### Search for the pressure at which AlH3 (R-3c) reaches a given linear thermal expansion coefficient at 300 K

Goal: a linear thermal expansion coefficient at 300 K of 8.10 ×10⁻⁶/K for AlH3 (R-3c), within 0.20 ×10⁻⁶/K, by varying the pressure. All runs use LDA in VASP. Runs are possible only at 0, 1.5, 3, 4.5 and 6 GPa.

The search starts at 3 GPa with a result of 6.05 ×10⁻⁶/K. The value is too low. With only one run the direction is unknown, so the next run probes 6 GPa and gives 4.87 ×10⁻⁶/K.

Wrong direction. Switching to the other side, the run at 0 GPa gives 8.13 ×10⁻⁶/K. The result lies within the tolerance of the target, and the search stops after three runs. Interpolated setting for exactly 8.10 ×10⁻⁶/K: about 0.04 GPa.